Searching over the share of W replaced by Nb for a target lattice parameter b in W2Te3S (single layer)

Here the aim is to adjust the share of W replaced by Nb until the lattice parameter b of W2Te3S (single layer) comes within 0.0200 Å of 12.4087 Å. Each run is a calculation with SevenNet-0 in SevenNet. The calculations can be carried out only at the following settings: 0, 25, 50, 75 and 100 %.

A first calculation is made at 0 %. The result is 12.1466 Å. With the first run at an end of the range and its result too low, the remaining candidates lie on one side. 25 % is run next and gives 12.1510 Å. We are still short of the target, although the direction is right. We therefore proceed to 75 % and find 12.3992 Å. Since this value is close enough to the target of 12.4087 Å, the search is complete. It took three runs.

Each run mentioned in this section appears in the table below, in chronological order.

```
share replaced (%)    b (Å)
0                   12.1466
25                  12.1510
75                  12.3992
```